The question is which of 12 crystals of space group P3m1 has an effective electron mass of 0.250 mₑ, within 0.009 mₑ. I calculated the effective electron mass for one candidate at a time, with TASK in GPAW 26.7.0. The crystal structures had been relaxed beforehand with PBE, a different method from the one used here. The minimum direct gap of every candidate is already known from earlier calculations. I have listed them below.

| candidate | minimum direct gap (eV) |
|---|---|
| SnC | 1.177 |
| MgZnSeS | 3.302 |
| Cd6TeSe2S3 | 1.139 |
| Ga4As3P | 1.505 |
| SiPbC2 | 0.513 |
| Zn2CdSeS2 | 1.954 |
| Zn2HgSeS2 | 0.683 |
| Si3PbC4 | 1.463 |
| GaAlN2 | 4.012 |
| GeSiC2 | 3.917 |
| SiC | 3.669 |
| SiSnC2 | 2.546 |

Earlier results tell us something about crystals of space group P3m1. When the minimum direct gap is larger, the effective electron mass is mostly larger too. I relied on that.

1. The first candidate is SnC. Its effective electron mass comes out as 0.088 mₑ.
2. Too low, so I picked MgZnSeS, whose minimum direct gap is larger at 3.302 eV. Its result is 0.255 mₑ.

That matches the target of 0.250 mₑ. The search ends with this crystal, after two runs.